**The pressure at which MgZn2O3 (P-3m1) attains a given minimum optical phonon frequency**

The question is at which pressure the minimum optical phonon frequency of MgZn2O3 (P-3m1) reaches 128.7 cm⁻¹, within 0.9 cm⁻¹. Calculations with PBE+D4 in the unnamed code answer it. No settings other than 0, 3, 6, 9 and 12 GPa were accessible to the calculations.

The initial run at 0 GPa yields 114.0 cm⁻¹. The value from the first run, made at an extreme setting, lies below the target. With the search thus confined to one side, 6 GPa follows and gives 124.0 cm⁻¹. By a linear estimate from the last two runs, the target lies at about 8.8 GPa. The nearest setting, 9 GPa, yields 128.5 cm⁻¹. With this value inside the tolerance, no further runs are needed.